## Screening films that contain selenium for a target electron affinity

Target: an electron affinity of 4.128 eV, within 0.030 eV, among 10 films that contain selenium. Candidates are calculated one at a time with PBE in CP2K. The crystal structures were relaxed beforehand with PBEsol.

Earlier calculations give the following values of band gap for the candidates.

| candidate | crystal structure | film | band gap (eV) |
|---|---|---|---|
| Zn5Te4Se(100) | I-4 | 9.5 Å | 1.4 |
| Ge4SnTe3Se2(010) | Cm | 6.2 Å | 0.5 |
| ZrHfSe4(100) | I-4m2 | 5.3 Å | 0.8 |
| Pb2SeS(10-10) | R-3m | 4.9 Å | 1.2 |
| Cd5HgTe3Se3(010) | Cm | 13.4 Å | 0.9 |
| Sc2GeTe2Se2(010) | Imm2 | 8.5 Å | 0.6 |
| Zn3SeS2(11-20) | P3m1 | 7.7 Å | 2.3 |
| Cd5Te2SeS2(11-20) | R3m | 6.5 Å | 1.6 |
| Cd4HgSe4S(11-20) | R3m | 8.6 Å | 1.3 |
| CdPbSe2(100) | Pmn2_1 | 4.0 Å | 1.0 |

Guide for the choice: in earlier results on films that contain selenium, those with a larger band gap mostly had a smaller electron affinity.

1. The search begins with Pb2SeS(10-10), which gives 3.509 eV.
2. Below target. Ge4SnTe3Se2(010), whose band gap is smaller at 0.5 eV, gives 4.170 eV.
3. By a linear estimate from the last two results, the target lies at about 0.5 eV in band gap. Next is Sc2GeTe2Se2(010) (0.6 eV): 4.146 eV.

This crystal satisfies the search for 4.128 eV. Total: three runs.